Finding a crystal with a wanted work function among films that contain zinc

This search covers 10 films that contain zinc. The aim is a work function of 3.80 eV, with a tolerance of 0.07 eV, and the work function is computed with WC in SIESTA for one candidate at a time. For each candidate, the mean nearest-neighbour distance is known from previous calculations, as listed below.

| candidate | crystal structure | film | mean nearest-neighbour distance (Å) |
|---|---|---|---|
| BaNa2Zn6Sn6(100) | – | 7 Å, Na at the surface | 2.8533 |
| ZnNi(110) | P4/mmm | 9.6 Å | 2.4443 |
| MgZn2N2(11-20) | P-3m1 | 5.0 Å | 2.0548 |
| BaZn2Sn2(100) | – | 7 Å, Ba at the surface | 2.8853 |
| Mg3ZnCu2O6(100) | – | 13 Å, Cu at the surface | 2.1089 |
| ZnSnTeC(11-20) | R3m | 5.7 Å | 2.1115 |
| Rb2BaZn6Sn6(100) | – | 7 Å, Rb at the surface | 2.8869 |
| MgZnPb2(100) | – | 11 Å, Zn at the surface | 3.0592 |
| Cs2BaZn6Sn6(100) | – | 7 Å, Cs at the surface | 2.8850 |
| Zn3Hg3Br2F10(100) | – | 10 Å, Br at the surface | 2.1167 |

Earlier results for films that contain zinc show that those with a larger mean nearest-neighbour distance mostly have a smaller work function. We use this to guide the choice of candidates.

A first run for Mg3ZnCu2O6(100) yields 5.44 eV. That is too high, so the next candidate should have a larger mean nearest-neighbour distance. We chose MgZnPb2(100), whose mean nearest-neighbour distance is 3.0592 Å, and it gives 3.78 eV. This crystal is the one we were looking for, so the search stops here.